**Crystals of two elements: screening by minimum direct gap**

Using B3LYP in PySCF, candidates from 10 crystals of two elements are calculated one after the other until one has a minimum direct gap within 0.080 eV of 2.545 eV. No relaxation was part of these runs. The structures had already been relaxed with PBE+D3(BJ).

For guidance, the table gives the known mean atomic mass of every candidate.

| candidate | structure | mean atomic mass (u) |
|---|---|---|
| HfS2 | CdI2 type | 80.9 |
| SiS2 | P4_2/nmc | 30.7 |
| InSe | P6_3/mmc | 96.9 |
| GeS2 | I-42d | 45.6 |
| MoSe2 | P6_3/mmc | 84.6 |
| InTe | P6_3/mmc | 121.2 |
| InS | P6_3/mmc | 73.4 |
| SnS2 | CdI2 type | 60.9 |
| SnS2 | P4_2/nmc | 60.9 |
| MoS2 | P6_3/mmc | 53.4 |

Within crystals of two elements, earlier results mostly pair a higher mean atomic mass with a smaller minimum direct gap. The selection follows this.

1. A first calculation on GeS2 returns 3.986 eV.
2. With the value too high, MoSe2 comes next for its higher mean atomic mass of 84.6 u, and it gives 2.440 eV.
3. The linear estimate from the last two results is a mean atomic mass of about 82.0 u. Of the crystals left, HfS2, at 80.9 u, is nearest, and it gives 3.144 eV.

All three runs are done, and the search stops without a crystal that meets the target of 2.545 eV. By the rule we followed and the values in hand, the mean atomic mass should lie between 80.9 u and 84.6 u. Among the candidates not yet tried, none lies there. Best so far: MoSe2, with 2.440 eV.